Using UPET and PET-MAD-S 1.6, we sought the biaxial strain in the (001) plane at which the mean nearest-neighbour distance of Zr4CN3 (Pm-3m) comes to 2.2437 Å, with a tolerance of 0.0050 Å. No setting other than -4.5, -3, -1.5 and 0 % can be run.

The run at 0 % comes first and gives 2.3128 Å.

Because stretching a crystal usually moves its atoms apart, a result that is too high points to -1.5 %. That run gives 2.2781 Å.

From a straight line through the last two runs, the estimate is -3.0 %. The run at -3 %, nearest to it, gives 2.2434 Å.

The target, 2.2437 Å, is met within tolerance, and the search ends.